### Selecting one of the crystals that contain oxygen by its refractive index

To find which of 12 crystals that contain oxygen has a refractive index of 1.826 within 0.020, candidates are calculated one at a time with PBEsol in VASP. For each candidate, the band gap is already known from earlier calculations:

| candidate | band gap (eV) |
|---|---|
| CaMoSnO6 (P312) | 2.0 |
| ZrTi2O6 (C2) | 3.7 |
| NaLaTi2O6 (I-42m) | 2.1 |
| SrSc2TiO6 (Imm2) | 2.8 |
| TaSbO5 (Pmc2_1) | 0.2 |
| CdO2 (Pa-3) | 1.2 |
| SrSb2O6 (P-31m) | 2.9 |
| HfSi2SnO8 (Cmmm) | 2.8 |
| Na2SO4 (Fddd) | 5.1 |
| MgZn3Ge2O8 (R-3m) | 1.6 |
| HfSiO4 (I4_1md) | 3.3 |
| Si3SnO8 (P2) | 3.7 |

Among crystals that contain oxygen, a larger band gap has mostly gone with a lower refractive index in earlier results, and the search uses this as a guide. The calculation for NaLaTi2O6, the first candidate, gives 2.571. That is too high, so a crystal with a larger band gap comes next: Na2SO4, whose band gap is 5.1 eV. It gives 1.507. Too low, so HfSiO4 is tried next, with a smaller band gap of 3.3 eV. Its result is 2.088. The result is above the target. The next candidate, ZrTi2O6, has a larger band gap of 3.7 eV and gives 1.831. That matches the target of 1.826, and the search stops with this crystal.